We run VASP 6.6.1 with PBEsol on CsRbO2 (Pmmn) and change the share of Cs replaced by Na until the volume per atom lands on 20.1 Å³, within 0.3 Å³. The runs are limited to 0, 16.7, 66.7, 83.3 and 100 %, and nothing in between.

The first run, at 16.7 %, gives 22.9 Å³. That is too high, and one run doesn't tell us which way to go, so we try 0 % next, which gives 23.5 Å³. The linear estimate from the last two runs puts the target at about 95 %. So we go to 100 %, the nearest setting we have, which gives 17.3 Å³. If we draw a straight line through the last two points, it reaches the target near 55 %. We run the closest available setting, 66.7 %, and get 20.2 Å³. Close enough: the result sits within the tolerance, so the search ends here.